# On finding a specified formation energy among crystals that contain magnesium

The target is a formation energy of −3.159 eV/atom, with a tolerance of 0.100 eV/atom, and the candidates are 13 crystals that contain magnesium. Their formation energy is calculated individually with vdW-DF in SIESTA 5.4.2. Values of the mean nearest-neighbour distance are available for every candidate from prior calculations. They are given in the table.

| candidate | structure | mean nearest-neighbour distance (Å) |
|---|---|---|
| MgAl2O4 | Imma | 1.876 |
| MgO | rock salt | 2.153 |
| YMg3 | Fm-3m | 3.187 |
| LiMg | CsCl type | 2.991 |
| Li2Mg | cubic Laves | 2.932 |
| Mg2ZnCdO4 | R3m | 2.203 |
| Mg8Si3Ge | Pm-3m | 2.790 |
| MgZrSeC | P3m1 | 2.243 |
| MgCdSeS | P3m1 | 2.572 |
| Mg6ZnCdO8 | C2/m | 2.162 |
| MgZn2 | cubic Laves | 2.769 |
| LaMg3 | Fm-3m | 3.277 |
| CaMg3 | Fm-3m | 3.250 |

Within crystals that contain magnesium, those with a larger mean nearest-neighbour distance have in earlier results mostly shown a higher formation energy. The next candidate is chosen with this in mind.

The first calculation, for MgCdSeS, yields a formation energy of −1.162 eV/atom.

Being above the target, the result points to a crystal with a smaller mean nearest-neighbour distance. For MgAl2O4, with 1.876 Å, the calculation gives −3.114 eV/atom.

The search ends with MgAl2O4, which gives −3.114 eV/atom and thus meets the target of −3.159 eV/atom.